Target: a band gap of 0.731 eV ± 0.007 eV for Sb2Te3 (single layer). Setting varied: biaxial strain in its plane. Method: PBE, run in GPAW. Runs are possible only at the following settings: -0.5, 0, +0.5 and +1 %.

First run: 0 %, giving 0.679 eV. This is too low, and one run does not show which way to go. A second run at −0.5 % gives 0.727 eV. This matches the target of 0.731 eV within the tolerance, so the search ends after two runs.